At what pressure does the volume per atom of W2MoO9 (P4/mmm) come to 13.317 Å³, within 0.020 Å³? Calculations with PBEsol in VASP answer this. The runs are restricted to 0, 2, 4 and 8 GPa.

Run one, at 0 GPa, gives 13.745 Å³. The result is too high, and because pressure lowers the volume per atom, the correction points toward 4 GPa. The run there gives 13.525 Å³.

A linear estimate places the target at about 7.8 GPa. The run at the nearest setting, 8 GPa, yields 13.322 Å³. This is within the tolerance of the target, and the search ends.